For CaGeH2O4 (I-42d), which pressure brings the lattice parameter a to 6.877 Å, within 0.008 Å? We calculate it with LDA, using CP2K. Only 0, 3, 6 and 9 GPa are possible settings for a run here.

Run one, at 3 GPa: 6.951 Å. We are too high at the moment. We know that pressure usually shortens the lattice parameters. That points to 9 GPa, which gives 6.861 Å. Since 3 GPa and 9 GPa bracket the target, the next run is at 6 GPa, between them: 6.903 Å. So the search ends without a match. 6 GPa and 9 GPa are adjacent settings that bracket 6.877 Å, but neither is close enough. Of the two, 9 GPa is closer, giving 6.861 Å. A linear estimate puts the crossing at about 7.9 GPa.